At which pressure does the change in volume per atom of NaCoO2 (R-3m) reach -9.56 %, within 0.50 %? Calculations with MACE-MPA-0 in MACE 0.3.16 answer this. Only the settings 5, 10, 15 and 20 GPa are available for a run, and the search stays within them.

The first run, at 10 GPa, gives -8.15 %. The value is too high, but one run cannot tell us the direction. So we try 15 GPa and obtain -10.55 %. The target of -9.56 % lies between the results for 10 GPa and 15 GPa, two neighbouring settings, but neither result falls within the tolerance. The closest is 15 GPa, with -10.55 %. A straight line between the two results reaches the target at about 12.9 GPa.